Using VASP with PBEsol, we search for the strain along [0001] under uniaxial stress at which MgZn3O4 (P3m1) has a band gap of 1.127 eV, to within 0.004 eV. Runs can be done at -2, -1, 0, +1 and +2 %, but not at any setting in between or beyond.

The first run, at 0 %, gives 1.106 eV. The value is below the target, but one run alone cannot tell us which way to move. A second run at +1 % gives 1.084 eV.

A straight line through the last two runs reaches the target at about −1.0 %. The nearest available setting is −1 %, which gives 1.126 eV. This result is close enough, so no further runs are needed.